**Tuning the density of GaIn3Te2Se2 (P3m1) by biaxial strain in the (0001) plane**

Target: a density of 5.24 g/cm³ ± 0.01 g/cm³ for GaIn3Te2Se2 (P3m1). Parameter varied: biaxial strain in the (0001) plane. Method: rev-vdW-DF2, VASP. Calculations can be carried out at the following settings only: 0, +0.8, +1.6 and +2.4 %.

At 0 % the first result is 5.40 g/cm³.
At this stage the result is too high, and stretching a crystal usually lowers its density. Setting +1.6 % is therefore run next. It gives 5.29 g/cm³.
Drawing a straight line through the two latest results puts the target near +2.33 %, so the next run is at +2.4 %. It gives 5.23 g/cm³.
The result agrees with the target of 5.24 g/cm³ to within the tolerance, so the search is complete after three runs.